Screening of crystals that contain lead for a given volume per atom

Among 10 crystals that contain lead, we searched for one with a volume per atom of 18.932 Å³ to within 0.300 Å³. Each candidate was calculated in turn with SevenNet-l3i5 as implemented in SevenNet 0.13.0.

The following table lists the mean atomic mass, which is known for every candidate.

```
candidate	mean atomic mass (u)
FePb (P2_13)	131.52
ZrHfPb2O6 (I4/m)	78.01
ScTaPb2S6 (Fm-3m)	83.27
LaTaPb2O6 (Amm2)	83.03
HfNbPb2O6 (R3m)	78.18
Sr3Ti2PbO9 (P4/mmm)	47.32
HfTiPb2O6 (I4/m)	73.68
SiPb6O8 (P6_3mc)	93.29
CdPbO3 (R32)	73.52
TiNbPb2O6 (R3m)	65.12
```

The search is guided by a trend seen in earlier results for crystals that contain lead. In these, a higher mean atomic mass is mostly accompanied by a larger volume per atom.

For the first candidate, HfNbPb2O6, the volume per atom came out as 14.285 Å³.

To raise the result, the next candidate needed a higher mean atomic mass. SiPb6O8, with 93.29 u, gave 20.863 Å³.

A linear estimate from the last two results places the target near a mean atomic mass of 88.85 u. The closest remaining candidate is ScTaPb2S6 (83.27 u), which gave 23.727 Å³.

For ScTaPb2S6, the result went in the wrong direction. The mean atomic mass alone therefore does not settle the outcome. To lower the result, the next candidate needed a lower mean atomic mass. LaTaPb2O6, with 83.03 u, gave 18.654 Å³.

It is therefore the crystal that was looked for. The search required four runs.